## Finding the pressure that gives AlCo (CsCl type) a chosen density

Calculations with PBE in VASP are used to answer one question: at which pressure does AlCo (CsCl type) reach a density of 6.26 g/cm³, within 0.01 g/cm³? Runs can only be made at 0, 1.5, 3 and 6 GPa.

At 0 GPa, the starting point, the value comes out as 6.16 g/cm³. Here the result is too low. Since pressure raises the density, we can tell where to look rather than guess. The next run uses 3 GPa, and it yields 6.26 g/cm³. This meets the target of 6.26 g/cm³ within the tolerance. The search took two runs.